Take ZnSnO3 (R32). We change its pressure until the minimum optical phonon frequency is 112.49 cm⁻¹, within 0.70 cm⁻¹. The calculations are PBEsol, done in VASP. There are runs at 0, 2.5, 5 and 7.5 GPa. Those are the only settings we can use.

We start at 0 GPa. The result is 99.05 cm⁻¹. At the extreme setting used first, the computed value is too low. The remaining settings lie on a single side, and 2.5 GPa is taken next. It gives 104.50 cm⁻¹. Draw a straight line through the last two runs. It hits the target at about 6.2 GPa. The nearest setting we can use is 5 GPa, and it gives 108.96 cm⁻¹. Use the last two points for a linear estimate. That gives about 7.0 GPa. The available setting nearest to it is 7.5 GPa, with 112.84 cm⁻¹. That is close enough to the target. The search took four runs.